The number of layers is varied until the electron affinity of HfSe2 (CdI2 type), calculated with r2SCAN in VASP, lies within 0.01 eV of 5.07 eV. Before these calculations, all structures had been relaxed with PBE+D3(BJ). Calculations are available only at 1, 2, 3 and 5 layers.

The search starts at 2 layers, which gives 5.03 eV.

The value is too low. With one run the direction is unknown, so a second is made at 3 layers, giving 5.07 eV.

That is close enough to 5.07 eV. The search needed two runs in all.